The task is to find which of 11 crystals of three elements has a formation energy of -3.180 eV/atom, within 0.100 eV/atom. The formation energy is calculated for one candidate at a time, with SevenNet-0+D3(BJ) in SevenNet.

The following table gives the volume per atom of each candidate. The values come from earlier calculations.

| candidate | volume per atom (Å³) |
|---|---|
| BiSb3Te6 (Cm) | 31.9 |
| Zr3HfO8 (I-42m) | 11.4 |
| GaAlN2 (Pm) | 11.0 |
| Sb2TeSe2 (R3m) | 28.2 |
| ZrTiO4 (P2/c) | 13.1 |
| Ga3InAs4 (Cm) | 24.3 |
| LaAlO3 (R3m) | 13.4 |
| CdHg4S5 (I-4m2) | 25.9 |
| BiSbTe3 (Cm) | 32.4 |
| Bi2TeSe (P3m1) | 31.4 |
| MgHg3S4 (Pm) | 25.1 |

Within crystals of three elements, the formation energy is mostly higher where the volume per atom is larger. This rule from earlier results directs the search. The first run is for BiSbTe3. It gives -0.199 eV/atom. Too high a value calls for a smaller volume per atom. The next candidate is ZrTiO4, at 13.1 Å³. The result is -3.209 eV/atom. The target of -3.180 eV/atom is reached within the tolerance. This crystal is the answer, found after two runs.